To find the pressure at which the band gap of CdS (wurtzite) comes to 1.581 eV within 0.009 eV, we ran r2SCAN calculations in Quantum ESPRESSO. All calculations started from structures that had been relaxed with PBEsol. Runs were only possible at 0, 1.5, 3, 4.5 and 6 GPa.

We started at 0 GPa, which gave 1.524 eV.
After the first run at the end of the range gave too low a value, the only settings left were on one side of it. We ran 1.5 GPa next. The result was 1.578 eV.
The value was within the tolerance, so we stopped after two runs.